Finding the share of N replaced by P that gives Al2In3AsN4 (R3m) a chosen density

This section finds the share of N replaced by P at which the density of Al2In3AsN4 (R3m) comes to 4.9 g/cm³, within 0.1 g/cm³, using calculations with r2SCAN in VASP 6.6.1. Calculations are available only at 0, 50, 87.5 and 100 %.

A first run at 0 % yields 5.6 g/cm³. At the first setting, which lies at the edge of the range, the value was too high. The search continues on the only side left, with 50 %, and the result is 4.8 g/cm³. The target is reached within the tolerance, and the search finishes here. To hit exactly 4.9 g/cm³, interpolation between the runs suggests a setting of about 43.7 %.